### Finding a crystal with a target work function among films with (100) faces that contain germanium

This search targets a work function of 4.89 eV (within 0.03 eV) among 17 films with (100) faces that contain germanium. I calculate candidates one by one with PBEsol in Quantum ESPRESSO.

For each candidate, earlier calculations provide the mean nearest-neighbour distance, which I list below.

| candidate | crystal structure | film | mean nearest-neighbour distance (Å) |
|---|---|---|---|
| ZrPtGe2(100) | Pmn2_1 | 4.1 Å | 2.623 |
| NiPtSiGe(100) | Pmn2_1 | 5.3 Å | 2.319 |
| NiPtGe2(100) | Pmn2_1 | 7.2 Å | 2.381 |
| Pd2SiGe(100) | Pmn2_1 | 7.0 Å | 2.408 |
| NiPdGe2(100) | Pmn2_1 | 5.3 Å | 2.354 |
| NaAlGe(100) | P4/nmm | 6.2 Å | 2.734 |
| YCo2Ge2(100) | I4/mmm | 5.9 Å | 2.401 |
| NbGeSb(100) | P4/nmm | 3.7 Å | 2.651 |
| HfTiSi2Ge2(100) | C2 | 8.7 Å | 2.577 |
| VNi4Si2Ge(100) | – | 9 Å, V at the surface | 2.318 |
| Pt2SiGe(100) | Pmn2_1 | 7.3 Å | 2.400 |
| VGeO4(100) | Cmmm | 6.3 Å | 1.809 |
| LaPd2Ge2(100) | I4/mmm | 4.3 Å | 2.550 |
| PtGeSe(100) | Pca2_1 | 12.0 Å | 2.422 |
| CoRuSiGe(100) | P2_1 | 13.9 Å | 2.356 |
| MgMnGe(100) | P4/nmm | 3.8 Å | 2.502 |
| MnAlGe(100) | P4/nmm | 3.8 Å | 2.498 |

For films with (100) faces that contain germanium, earlier results indicate that the work function is mostly smaller where the mean nearest-neighbour distance is larger. This guides my choice. I start with NbGeSb(100), whose work function comes out as 4.30 eV. Too low. A crystal with a smaller mean nearest-neighbour distance comes next, namely PtGeSe(100) at 2.422 Å, which gives 4.88 eV. This crystal matches the target of 4.89 eV within the tolerance, so it is the one I was looking for. The search took two runs.